TiTaSi4 (F222): which biaxial strain in the (010) plane gives a strain normal to the plane of 0.3 %, to within 0.1 %? Calculations with r2SCAN in VASP 6.6.1 should answer this. We are restricted to -2, -1, +1 and +2 %. Any other setting cannot be run.

Began at +1 % and got -0.3 %. -2 % next, because the value is too low and a crystal that is stretched in a plane usually gets thinner across it. Result: 0.6 %. From a linear estimate the target lies at about -1.0 %. The run at -1 %, as near as is available, gives 0.3 %. That meets the target of 0.3 % within tolerance. No further runs needed.

For reference, the full list of runs, in the sequence they were done:

| strain (%) | normal strain (%) |
|---|---|
| 1 | -0.3 |
| -2 | 0.6 |
| -1 | 0.3 |